The isotropic strain required for BN (P6_3/mmc) to have a band gap of 4.15 eV, within a tolerance of 0.01 eV, is found through a series of PBEsol calculations in the unnamed code. Calculations are available only at the settings -2.61, 0, +0.88 and +1.17 %.

The opening run is made at 0 % and gives 4.08 eV. The result lies below the target. Since one run alone does not indicate the direction, a second run follows at +1.17 %, giving 4.05 eV. A straight line through the last two runs reaches the target at about −2.73 %. The nearest available setting is −2.61 %, which gives 4.15 eV. This value lies within the tolerance of the target, so the search stops here.